## Searching crystals that contain selenium for a wanted effective hole mass

The aim is to find, among 14 crystals that contain selenium, a crystal whose effective hole mass is 0.44 mₑ within 0.03 mₑ. We calculate one candidate after another, using PBE in Quantum ESPRESSO. The crystal structures had been relaxed with PBEsol before these calculations. Before starting, we gather the band gaps of the candidates from earlier calculations, as shown in the table below.

```
candidate            band gap (eV)
Bi2SeCl2O (P-4m2)            0.847
RbLiSe2 (P6_3/mmc)           0.959
Cd4Pb2SeS5 (P3m1)            1.002
Ga2Tl2TeSeS2 (Pma2)          0.347
GaAgTeSe (Cc)                0.311
La8Te3Se3N4 (Pm)             0.730
Zn4PbSe5 (R3m)               0.679
RbNaLi2Se4 (P-6m2)           0.667
Na3PSe2S2 (P2_1)             1.502
PbSeO4 (C2/c)                3.420
La8Se3S3N4 (Pm)              0.996
Zn4TeSe3 (P3m1)              0.596
Mn4Te3Se (Pm-3m)             0.302
In4SeS3 (Pm)                 0.735
```

To choose the next candidate, we rely on a trend seen in earlier results for crystals that contain selenium: a larger band gap mostly comes with a larger effective hole mass. The first candidate is Cd4Pb2SeS5, and its effective hole mass comes out as 1.23 mₑ. The value is too high. Mn4Te3Se has a smaller band gap, namely 0.302 eV, so it comes next, giving 0.27 mₑ. Drawing a straight line through the last two points, we expect the target at a band gap of roughly 0.426 eV. Ga2Tl2TeSeS2, with 0.347 eV, is nearest among those left. Its result is 0.46 mₑ. Its value matches the target of 0.44 mₑ within the tolerance, so this is the crystal the search was meant to find.